This search uses PBE in VASP 6.6.1 to find the biaxial strain in the (0001) plane at which Li2Fe3TeO8 (P6_3mc) reaches a mean nearest-neighbour distance of 1.9754 Å within 0.0004 Å. Keep in mind that the search is limited to the settings 0, +0.75, +1.5 and +2.25 %, because runs can only be carried out at these.

We begin at 0 % and obtain 1.9650 Å.

The result so far is too low. Since stretching a crystal usually moves its atoms apart, the next setting should lie on the side that corrects this, so we ran +1.5 %, which gave 1.9752 Å. The value is within the tolerance, which completes the search after two runs.